Here we search for the biaxial strain in the (001) plane that brings the band gap of BaSrZr2O6 (Cmcm) to 4.335 eV, to within 0.004 eV. Each trial is a calculation with mBJ in VASP 6.6.1. The geometry of each crystal was taken from a previous relaxation, which used r2SCAN as its method. Only -1.6, -0.8, 0, +0.8 and +1.6 % are available as settings for the runs, and any answer must be chosen from among them.

A first run at 0 % gives us 4.358 eV. That lies above the target, and one run alone cannot tell us the direction. A second run at −0.8 % gives 4.370 eV. A linear estimate from the last two runs points to roughly +1.53 %. The nearest setting we can use is +1.6 %, which gives 4.284 eV. One of the runs at 0 % and +1.6 % is above the target and the other below, so we choose +0.8 % in between. The result is 4.334 eV. This is close enough to 4.335 eV to count as a match, so no further runs are needed. In total we made four runs. By interpolating between our results, we find that exactly 4.335 eV corresponds to about +0.767 %.

It helps to see the runs side by side, so the table that follows collects them in the order we ran them.

| strain (%) | band gap (eV) |
|---|---|
| 0 | 4.358 |
| −0.8 | 4.370 |
| 1.6 | 4.284 |
| 0.8 | 4.334 |